Which of 16 crystals of space group P4mm has a volume per atom of 15.2 Å³, within 0.2 Å³? The volume per atom is calculated for one candidate at a time, with PBEsol in Quantum ESPRESSO 7.5.

We already have the mean atomic mass for all candidates:

| candidate | mean atomic mass (u) |
|---|---|
| CsNa2CuTe2 | 82.9 |
| ZrHfTi2N4 | 52.7 |
| BaTiO3 | 46.6 |
| Al3NiCuIr | 65.9 |
| CrFeNiCu | 57.5 |
| TiTaNbRu3 | 104.2 |
| ScNiO3 | 30.3 |
| BaSrZrHfO6 | 59.1 |
| ScFeO3 | 29.8 |
| CaNbNO2 | 35.8 |
| Ba2TiPbO6 | 62.6 |
| YSc2InN4 | 43.7 |
| YSc4GaN6 | 35.2 |
| Al9CuAgIr | 50.5 |
| PdPtGe2 | 111.7 |
| TiAlCoNi | 48.1 |

We can use a trend here. Earlier results for crystals of space group P4mm show that the volume per atom is mostly larger where the mean atomic mass is higher. This points to the next candidate.

First up: ZrHfTi2N4, with a volume per atom of 10.6 Å³. That is too low. So a crystal with a higher mean atomic mass comes next: Ba2TiPbO6, whose mean atomic mass is 62.6 u. It gives 14.3 Å³. The linear estimate is a mean atomic mass of about 65.0 u. Nearest among the rest is Al3NiCuIr, with 65.9 u. Its result is 12.6 Å³. Al3NiCuIr did not follow the trend. Its result lies further from the target. Clearly mean atomic mass is only part of the picture. The search goes on. Since the value was too low, the next candidate needed a higher mean atomic mass. TiTaNbRu3, at 104.2 u, was run and gave 15.0 Å³. It meets the tolerance. This crystal is the answer, found after four runs.